**Exercise: the pressure that gives Ga2BP3 (Imm2) a chosen volume per atom**

At what pressure is the volume per atom of Ga2BP3 (Imm2) equal to 14.735 Å³, within 0.100 Å³? We answer with PET-MAD-S 1.6 runs in UPET. We may compute the crystal at 0, 5, 10 and 20 GPa and at no other setting.

We begin at 10 GPa and obtain 15.634 Å³.

The value is too high. We know that pressure lowers the volume per atom, so 20 GPa is the setting to try, and it yields 14.728 Å³.

Close enough to 14.735 Å³, within the tolerance. Done.

Exactly 14.735 Å³ would lie at about 19.92 GPa, by interpolation between the runs.